**Volume per atom of crystals of three elements: search for a target value**

Among 14 crystals of three elements, one with a volume per atom of 25.934 Å³ (tolerance 0.800 Å³) is sought. Each candidate is calculated in turn at the PBEsol level in VASP. The table below gives the mean atomic mass for each candidate.

| candidate | structure | mean atomic mass (u) |
|---|---|---|
| HfCoSb | half-Heusler | 119.73 |
| TiNbN2 | P321 | 42.20 |
| Ge3Sn3N8 | C2 | 49.01 |
| SrMg2Bi2 | P-3m1 | 110.84 |
| Ge2SeS | P4/nmm | 64.07 |
| Zn2SeS | Pmmn | 60.45 |
| Tl3I2Br | P4/mmm | 157.81 |
| As3Se2S | P-3m1 | 69.13 |
| ZrW2N3 | Cmc2_1 | 83.49 |
| ZnCuTe2 | P3m1 | 96.03 |
| FeSnPb | Ima2 | 127.25 |
| Ag4TeS5 | I4/m | 71.94 |
| NaCO2 | P2_1/c | 16.75 |
| YScO3 | Pnma | 36.37 |

Among crystals of three elements, a higher mean atomic mass has mostly been found together with a larger volume per atom in earlier results. This trend is used to select candidates.

For SrMg2Bi2, the first candidate, the calculated volume per atom is 31.348 Å³.

The result exceeds the target. The next candidate has a lower mean atomic mass: ZrW2N3 (83.49 u), which gives 10.598 Å³.

The linear estimate is a mean atomic mass of about 103.70 u. Among the candidates not yet calculated, ZnCuTe2 is closest with 96.03 u. It gives 25.967 Å³.

This is the required crystal. The search is complete after three runs.